# Which isotropic strain brings the shortest interatomic distance of BP (zinc blende) to a set value

At which isotropic strain does BP (zinc blende) have a shortest interatomic distance of 1.954 Å, within 0.003 Å? To find out, we run r2SCAN calculations in the unnamed code at several settings. Calculations are available only at -3, -2.5, -2, -1.5, -1, -0.5 and 0 %, so the answer has to be chosen from among these settings.

The first run, at 0 %, gives 1.964 Å. As the value we have is too high, we use the fact that stretching the lattice lengthens the bonds to decide where to go next. This points to -0.5 %, for which the calculation gives 1.955 Å. With this result inside the tolerance, the search is finished.